Search over thickness of a film with (10-10) faces for a target surface energy in Ta2AlC (P6_3/mmc)

The question addressed here is what thickness of a film with (10-10) faces gives Ta2AlC (P6_3/mmc) a surface energy of 2.844 J/m², within 0.004 J/m². It is answered by a sequence of PET-OMat-S calculations in UPET. Calculations are available only at the following settings: 5.3, 8, 10.6 and 13.3 Å.

At 8 Å, the initial calculation yields 2.788 J/m². Being too low, this value calls for a second run, since the direction cannot be inferred from one point. At 10.6 Å the result is 2.843 J/m². This is close enough to the target of 2.844 J/m² to satisfy the tolerance. The search therefore ends, having required two runs.